Question: at what share of Sn replaced by Ge is the longitudinal speed of sound of Sn3N4 (P6_3/m) equal to 5.487 km/s, within 0.100 km/s? Method: PBEsol calculations with the unnamed plane-wave code. The choice is limited to 0, 33.3, 66.7 and 83.3 %, the only settings at which runs can be made.

Start with 66.7 %: the result is 6.491 km/s. The result lies above the target. A second run at 83.3 % shows which way to go: it gives 6.527 km/s. The result moved away from the target. The next run is on the other side, at 33.3 %, and gives 5.772 km/s. A straight line through the last two runs reaches the target at about 14 %. The nearest available setting is 0 %, which gives 5.155 km/s. Neither 0 % nor 33.3 % lands within the tolerance, although their results lie on either side of 5.487 km/s. Of the two, 33.3 % comes closest, with 5.772 km/s. Linear interpolation suggests the target would be met at about 18 %.